## Which pressure brings Ti8CN3 (C222) to the wanted lattice parameter a

To find the pressure at which the lattice parameter a of Ti8CN3 (C222) comes to 5.7424 Å (within 0.0050 Å), I did a series of PET-OMAD-S calculations with UPET. Only 0, 4, 8 and 12 GPa are available as settings for these runs.

I started at 8 GPa, which gave 5.7708 Å. With the current value too high, and given that pressure usually shortens the lattice parameters, the sensible next step was 12 GPa. It produced 5.7436 Å. This lands close enough to the target of 5.7424 Å, and the search ended after two runs.